We look among 11 crystals that contain phosphorus for a Young's modulus of 260.73 GPa within 6.00 GPa, calculating one candidate after another with PET-MAD-S 1.6 in UPET.

Each candidate's mean nearest-neighbour distance, taken from earlier calculations, is listed below.

| candidate | mean nearest-neighbour distance (Å) |
|---|---|
| Pd8PI (P-4) | 2.3849 |
| AlGa4InP6 (P3m1) | 2.3787 |
| Al3Ga3As2P4 (Cm) | 2.3820 |
| Al2In2Sb2AsP (Pm) | 2.5596 |
| B5As2P2N (R3m) | 1.8751 |
| Ga4InAsP4 (R3m) | 2.3866 |
| B4Sb2AsP (P3m1) | 2.1043 |
| LaYP2 (P4/mmm) | 2.9377 |
| Al5In2AsP6 (Cm) | 2.3977 |
| Al4AsP3 (P-43m) | 2.3872 |
| Al5InAs3P3 (Cm) | 2.4115 |

Among crystals that contain phosphorus, a larger mean nearest-neighbour distance has mostly gone with a lower Young's modulus in earlier results, and the choice follows this. First: Ga4InAsP4, giving 106.49 GPa. Too low, hence B5As2P2N, with mean nearest-neighbour distance 1.8751 Å, which is smaller. It gives 263.42 GPa. The result meets 260.73 GPa within the tolerance, and this crystal is the one looked for.